We search 13 crystals that contain arsenic for one with a density of 3.591 g/cm³, within 0.080 g/cm³. One candidate at a time is calculated with PET-OMat-S in UPET.

The mean atomic mass is known for all candidates and is given below.

| candidate | mean atomic mass (u) |
|---|---|
| AlGa3As2P2 (Pmm2) | 55.99 |
| Mn3Pd3AsP2 (P-6) | 68.99 |
| InBAsP (Pm) | 57.88 |
| B3AsN2 (P3m1) | 22.56 |
| Ga5InSb3As3 (Cm) | 87.79 |
| Na2PdAs2 (Cmcm) | 60.45 |
| LaAl2As2 (P-3m1) | 68.54 |
| Ga4SbAs2P (Pc) | 72.68 |
| CuAgAs2Se2 (Pmn2_1) | 79.87 |
| Al2AsN (P-4m2) | 35.72 |
| Al5GaAsPN4 (P3) | 30.55 |
| Li2Ag2Sn2SbAs3 (Fmm2) | 81.36 |
| Ga4BiAs3 (Pmm2) | 89.08 |

The choice is guided by earlier results for crystals that contain arsenic. In these, the crystals with a higher mean atomic mass mostly also have a higher density.

The first calculation is for Ga4SbAs2P and gives 4.939 g/cm³. This is too high, so the next candidate should have a lower mean atomic mass. We take Al2AsN, whose mean atomic mass is 35.72 u. It gives 3.708 g/cm³. From the last two results, a straight line points to a mean atomic mass near 32.21 u. Al5GaAsPN4 is nearest among those left, with 30.55 u, and gives 3.612 g/cm³. This crystal meets the target of 3.591 g/cm³ within the tolerance. The search ends here, after three runs.